Among 11 crystals of three elements, one with a Debye temperature of 540 K is sought. The tolerance is 20 K. Candidates are calculated one after the other with PBEsol in the unnamed code. The table below shows the volume per atom for each candidate. These values come from earlier calculations.

<table>
<tr><th>candidate</th><th>volume per atom (Å³)</th></tr>
<tr><td>AlRu3Mo2 (P4/mmm)</td><td>13.980</td></tr>
<tr><td>YGa4N5 (C2/m)</td><td>10.481</td></tr>
<tr><td>CdSn5S6 (C2/m)</td><td>23.168</td></tr>
<tr><td>VCrNi8 (P4/m)</td><td>10.551</td></tr>
<tr><td>Ti2CoW (P4/mmm)</td><td>14.140</td></tr>
<tr><td>YScN2 (Pmmn)</td><td>12.746</td></tr>
<tr><td>Zr4Si3Ge5 (Cm)</td><td>17.199</td></tr>
<tr><td>K2Na3Cl5 (I4/mmm)</td><td>25.721</td></tr>
<tr><td>SrNbO3 (cubic perovskite)</td><td>12.973</td></tr>
<tr><td>In3Ru2Pb (Pmna)</td><td>21.329</td></tr>
<tr><td>ZrCo6Si6 (P6/mmm)</td><td>11.707</td></tr>
</table>

Earlier results cover crystals of three elements. In them, a lower Debye temperature usually accompanies a larger volume per atom. That trend guides which candidate comes next.

The search starts with Zr4Si3Ge5. The result is 469 K. The result is below the target. So a crystal with a smaller volume per atom comes next: Ti2CoW, at 14.140 Å³. It yields 362 K. With Ti2CoW, the result drifted away from the target. So the volume per atom is only a rough guide. The search goes on. To raise the result, the next crystal has a smaller volume per atom: YGa4N5, 10.481 Å³, giving 578 K. A straight line through the last two results puts the target at a volume per atom of about 11.125 Å³. Of the remaining candidates, VCrNi8 comes nearest, at 10.551 Å³. It gives 529 K. The match is found. The search ends here, after four runs.